# Search over the pressure for a target lattice parameter a of HgGeO3 (R32)

I wanted to know at which pressure the lattice parameter a of HgGeO3 (R32) would come to 5.548 Å, within 0.005 Å. This was worked out with PET-OMat-S calculations in UPET. Because runs were possible at 0, 3, 6 and 12 GPa only, the search was restricted to this set of settings.

A first run was made at 0 GPa. It gave 5.577 Å. At this point the value was too high. From physics, pressure usually shortens the lattice parameters. Following this, 3 GPa was run next and gave 5.547 Å. This was close enough to 5.548 Å: 3 GPa gave 5.547 Å, and the search was finished after two runs.